Sought: the biaxial strain in its plane that gives WS2 (single layer) a band gap of 2.37 eV ± 0.03 eV. Method: HSE06. Program: VASP. Structures: relaxed with PBEsol prior to the calculations reported here. Calculations are available only at 0, +0.75, +1.5 and +3 %.

Run 1: 0 %, result 2.47 eV. Run 1 was placed at a boundary setting and returned a value above the target. All remaining candidates lie on one side of it. The next run, at +1.5 %, returned 2.21 eV.

A straight line through the last two results puts the target near +0.58 %. At +0.75 %, the nearest setting available, the value is 2.35 eV. The deviation from the target 2.37 eV is within the tolerance, so the search stops here.

The table below gives every run in chronological order.

| strain (%) | band gap (eV) |
|---|---|
| 0 | 2.47 |
| 1.5 | 2.21 |
| 0.75 | 2.35 |